Tuning the minimum direct gap of Zr2SiGeO8 (I-4) by biaxial strain in the (001) plane

To find the biaxial strain in the (001) plane at which Zr2SiGeO8 (I-4) had a minimum direct gap of 4.916 eV, within 0.030 eV, a series of rSCAN calculations was run in GPAW 26.7.0. The crystal structures had been relaxed with PBEsol before these calculations were made. Runs could be performed only at -3, -2, -1 and 0 %.

The search began at 0 %, which gave 4.855 eV. At the outermost setting the value was too low. This left the settings on one side only, and of these -2 % was taken next. It gave 5.075 eV. Drawing a straight line through the last two results placed the target near -0.6 %. The closest setting available was -1 %, and it gave 5.008 eV. Although the target of 4.916 eV fell between the results for the neighbouring settings -1 % and 0 %, both missed it by more than the tolerance. The best of them was 0 %, which gave 4.855 eV. A linear estimate put the target at about -0.4 %.

The runs were recorded as follows, listed in the order of execution.

```json
[
  {"strain (%)": 0, "minimum direct gap (eV)": 4.855},
  {"strain (%)": -2, "minimum direct gap (eV)": 5.075},
  {"strain (%)": -1, "minimum direct gap (eV)": 5.008}
]
```